NaMg14Nb (P-6m2): biaxial strain in the (11-20) plane required for a target density

The biaxial strain in the (11-20) plane is sought at which NaMg14Nb (P-6m2) has a density of 2.112 g/cm³, within 0.007 g/cm³, using calculations with PET-OMAD-S in UPET 0.3.1. Runs could be performed at -1.5, 0, +1.5 and +3 % and at no other settings.

The search starts at 0 %, which gives 2.152 g/cm³. The result is too high, and because stretching a crystal usually lowers its density, the search moves to +1.5 %, where the value is 2.109 g/cm³. The result meets the target of 2.112 g/cm³ within the tolerance, so the search stops here. An interpolation between the runs places exactly 2.112 g/cm³ at about +1.40 %.